We determine the strain along [001] under uniaxial stress at which the transverse strain of Sn3SeS2 (C2/m) reaches -0.609 % to within 0.060 %, using rev-vdW-DF2 calculations in VASP. The search is restricted to the discrete settings -2, -1, +1 and +2 %.

At +1 %, the first run returns -0.304 %.

The result to date is too high. It is established that a crystal that is stretched in one direction usually shrinks across it, so the search continues with +2 %, for which a value of -0.609 % is obtained.

As this matches -0.609 % within the tolerance, the procedure is complete after two runs.